At which strain along [0001] under uniaxial stress does the volume per atom of TaNbCN (P3m1) come to 11.34 Å³, within 0.02 Å³? Calculations with r2SCAN in VASP answer this. Only the settings -2.4, -1.2, 0, +1.2 and +2.4 % are available for this search.

A first run at 0 % returns 11.16 Å³.
The current value is too low. It is known that stretching a crystal usually gives it more volume. This points the search to +2.4 %, and the run there gives 11.35 Å³.
The value falls within the tolerance of the target, which ends the search.
An interpolation between the runs puts the exact value of 11.34 Å³ near +2.27 %.